**Screening crystals of space group P4mm that contain silver by basal-plane Drude plasma energy**

Using the unnamed code with PBEsol, we calculate the basal-plane Drude plasma energy of 12 crystals of space group P4mm that contain silver, one at a time, looking for a value of 5.26 eV within 0.10 eV. The following table gives the volume per atom for each candidate, as found in earlier calculations.

| candidate | volume per atom (Å³) |
|---|---|
| CuAgIrRu | 13.9 |
| NbAlCuAg | 15.0 |
| TiCuAgW | 14.9 |
| ZrAlCuAg | 16.1 |
| Al3AgPtRh | 14.4 |
| Al3NiAgIr | 13.7 |
| AlCu2Ag | 13.5 |
| TiCoAg2 | 14.9 |
| Cu2AgPt | 13.6 |
| TiCuAgRu | 14.3 |
| TiAgRuW | 15.6 |
| TiAlNiAg | 14.3 |

To guide the choice, we rely on earlier results for crystals of space group P4mm that contain silver: where the volume per atom is larger, the basal-plane Drude plasma energy is mostly lower.

Our first candidate, AlCu2Ag, gives 8.19 eV. This is too high, so the next candidate should have a larger volume per atom: NbAlCuAg, with 15.0 Å³. It gives 5.27 eV. As this falls within the tolerance, the search ends with this crystal, after two runs in total.